## Finding the biaxial strain in the (11-20) plane that gives WMoN2 (P-3m1) the density I want

To find the biaxial strain in the (11-20) plane at which WMoN2 (P-3m1) has a density of 12.2 g/cm³ (within 0.1 g/cm³), I ran a series of r2SCAN calculations with VASP. Runs are only possible at 0, +1, +2 and +3 %, so the answer has to come from one of those settings.

Starting at 0 %, the calculation yields 12.7 g/cm³. The value so far is too high, and since stretching a crystal usually lowers its density, the next setting to try is +2 %, which gives 12.4 g/cm³. Following a linear estimate based on the last two runs, the target lies near +3.3 %. The nearest available choice, +3 %, gives 12.2 g/cm³. This is close enough to the target of 12.2 g/cm³, and the search ends after three runs.